We look for a crystal among 13 crystals that contain lutetium with a band gap of 3.7 eV. A deviation of up to 0.2 eV is accepted. Each candidate is calculated separately with GPAW at the PBE level. The crystal structures were relaxed beforehand with PBEsol. We list the mean atomic mass of each candidate, which is already known.

```
candidate,mean atomic mass (u)
LuTaSi2O8 (I-4m2),45
LuSc2AlO6 (P-6m2),39
LaLuMgGe2 (Cmmm),97
LuV2BiO8 (I-4),51
LuAlGa2O6 (R3),44
Lu2GaInO6 (P-6m2),63
LuVO4 (I4_1/amd),48
LuSc5Ta2O14 (C2),45
LuYAl2O6 (R32),41
LuScGaN3 (I4mm),55
LuAlO3 (R3c),50
LuYO3 (P-3m1),62
LuAlO3 (P-3m1),50
```

In earlier results for crystals that contain lutetium, candidates whose mean atomic mass is higher mostly have a band gap that is smaller. We rely on this when choosing.

Candidate 1 is LuAlO3 (P-3m1). It gives 3.2 eV. Too low. We move to a lower mean atomic mass and try LuTaSi2O8 (45 u). The result is 3.6 eV. The result is close enough to the target. So this crystal is the one we wanted.